# Crystals of space group Cm: looking for a chosen transverse speed of sound

The aim is a crystal with a transverse speed of sound of 2.564 km/s, within 0.080 km/s, chosen from 10 crystals of space group Cm. Candidates are calculated one by one with SevenNet-0 in SevenNet. For every candidate the mean atomic mass is known in advance, as the following table shows.

| candidate | mean atomic mass (u) |
|---|---|
| Mg5CuO6 | 23 |
| Mg2SiGeO6 | 25 |
| Cd7Te4Se2S | 106 |
| MgCd4Se2S3 | 73 |
| CuAgSi4As6 | 61 |
| MgZn2CdO4 | 41 |
| TiCu4GeSe6 | 71 |
| MgZn2CdSe4 | 73 |
| In6SbAs4P | 95 |
| ZnCd2HgS4 | 77 |

Within crystals of space group Cm, earlier results point to a trend: the mean atomic mass and the transverse speed of sound mostly move in opposite directions. I choose the next candidate with this in mind.

My first choice is TiCu4GeSe6, with a result of 1.552 km/s. The result is too low. The next candidate should have a lower mean atomic mass, so I take MgZn2CdO4, with 41 u, and obtain 2.557 km/s. The result lies within the tolerance of the target, which makes this the crystal I wanted.